## Pressure needed for a chosen lattice parameter a in GaIn3Se3S (P3m1)

The question is which pressure gives GaIn3Se3S (P3m1) a lattice parameter a of 3.75 Å, within 0.01 Å. It was answered by calculations with PET-OMat-S+D3(BJ) in UPET. Bear in mind that we can only look at 0, 2, 4 and 8 GPa, since those are the settings for which runs can be done here.

Starting from 0 GPa, the first result is 3.93 Å. The value so far is too high. Since pressure usually shortens the lattice parameters, the next setting to try is 2 GPa, which gives 3.88 Å. From the last two runs, a linear estimate places the target at about 7.2 GPa. At 8 GPa, the closest available setting, the result is 3.75 Å. This is within the tolerance of the target, so the search stops here after three runs.

The following table gathers the runs described above, listed in the sequence in which they were made.

```
pressure (GPa),a (Å)
0,3.93
2,3.88
8,3.75
```